The task is to find, among 12 point defects in crystals that contain bismuth, a crystal with a maximum gap near the Fermi level of 0.86 eV. The tolerance is 0.03 eV. The calculations use r2SCAN+D3(BJ) in the unnamed code, one candidate at a time. The following table lists the change in volume per atom of the candidates. Each value is taken from earlier calculations.

\begin{tabular}{lrrr}
\hline
candidate & crystal structure & defect & change in volume (\%) \\
\hline
GeBiTe3 & P-31m & P-doped, cell of 30 atoms & -3.2 \\
Bi2Sb2Te3Se3 & R3m & As-doped, cell of 40 atoms & -1.8 \\
Bi3Sb3Te5Se4 & P1 & As-doped, cell of 30 atoms & -1.5 \\
Bi3SbTe3Se3 & Cm & Ti-doped, cell of 30 atoms & -1.8 \\
Bi2Sb4Te9 & Cm & P-doped, cell of 30 atoms & -2.2 \\
Ti4Bi2O11 & C2/m & Se-doped, cell of 34 atoms & 6.5 \\
Bi3SbTe6 & R3m & 11.1\% Sn & -0.7 \\
SrBi2O6 & P-31m & S-doped, cell of 27 atoms & 3.2 \\
BiSb3Te6 & P1 & Cl-doped, cell of 30 atoms & -0.4 \\
Bi3SbTe5Se & R3m & As-doped, cell of 40 atoms & -1.4 \\
Ag2BiO3 & Pc & Pd-doped, cell of 24 atoms & -0.1 \\
TaBiO4 & P-1 & P-doped, cell of 24 atoms & 5.3 \\
\hline
\end{tabular}

Earlier results for point defects in crystals that contain bismuth help here. In them, change in volume per atom and maximum gap near the Fermi level mostly increase together. The choice of candidate follows from this.

1. The first candidate is Ti-doped Bi3SbTe3Se3. Its maximum gap near the Fermi level comes out at 0.35 eV.
2. This is below the target. A larger change in volume per atom should help. Pd-doped Ag2BiO3 has a change in volume per atom of −0.1 %, and its result is 0.87 eV.

With 0.87 eV, Pd-doped Ag2BiO3 lies within the tolerance. The search ends after two runs.